Here the task is to find the biaxial strain in the (001) plane that brings the in-plane stress of K2Te (antifluorite) to −0.505 GPa, with a tolerance of 0.050 GPa. The runs are done with r2SCAN in VASP 6.6.1. I can only run the calculation at -2, -1, +1 and +2 %, so I will restrict the search to these settings.

To start, I take +2 % and get 0.503 GPa. I have a value that is too high. Because more stretching needs more tensile stress, the next setting to try is +1 %, and it yields 0.255 GPa. A straight line through the last two runs reaches the target at about −2.1 %. The nearest setting available is −2 %, which gives −0.535 GPa. That is within the tolerance, so I stop here.